Setting the lattice thermal conductivity at 300 K of LiMgAs (half-Heusler) by way of the pressure

The question is at what pressure the lattice thermal conductivity at 300 K of LiMgAs (half-Heusler) equals 22.1 W/(m K), give or take 2.0 W/(m K). Each run is a PET-OMat-S calculation in UPET. The available settings are 0, 5, 10 and 20 GPa, and no others.

The search begins at 5 GPa, with a result of 13.2 W/(m K). That is too low. One run alone does not tell which way to go, so the next is at 0 GPa. It gives 8.7 W/(m K).

That step made things worse. Going the other way, to 10 GPa, gives 20.7 W/(m K). This meets the target, and we stop.